Targeting a prescribed density of Ta2NbVC4 (Pmm2) via the strain along [100] under uniaxial stress

At which strain along [100] under uniaxial stress does Ta2NbVC4 (Pmm2) attain a density of 11.029 g/cm³ (tolerance 0.006 g/cm³)? This is addressed with PET-OMAD-S calculations performed in UPET. Calculations are available only at the following settings: -2.25, -1.5, -0.75 and 0 %.

The search starts at 0 %, giving 10.952 g/cm³. The result so far is too low. Given that stretching a crystal usually lowers its density, −1.5 % is chosen next and yields 11.026 g/cm³. This agrees with the target within the tolerance. The search ends after two runs.